The goal is to find the strain along [0001] under uniaxial stress at which the transverse strain of Al5Mo (P6_322) comes to 0.6 %, give or take 0.1 %. The tool for this is PET-OMat-S, run in UPET. Runs were possible at a fixed set of values, namely -2, -1, +1 and +2 %.

A first run at -1 % returns 0.3 %. So far the value is too low. Physics tells us that a crystal that is stretched in one direction usually shrinks across it. That points the search toward -2 %. The run there gives 0.6 %. That counts as a match for 0.6 %. The search stops after two runs.